**Finding the pressure at which TiAg (P4/nmm) reaches a chosen mean nearest-neighbour distance**

Our question concerns TiAg (P4/nmm): what pressure brings its mean nearest-neighbour distance to 2.7816 Å, give or take 0.0020 Å? To find out, we run PBEsol calculations in VASP. Only 0, 1.5, 3 and 6 GPa are available as settings for the runs, and any answer must be chosen from among them.

Our first run is at 0 GPa, and it comes out at 2.8188 Å.

Our current result is too high, and we know that pressure usually brings the atoms closer together. This tells us which side of the range to search, and the next run, with 1.5 GPa, gives 2.8089 Å.

Fitting a straight line through the last two runs, we expect the target at about 5.6 GPa, so the next run is at 6 GPa, the nearest possible setting. It gives 2.7811 Å.

This result is within the tolerance, which completes the search.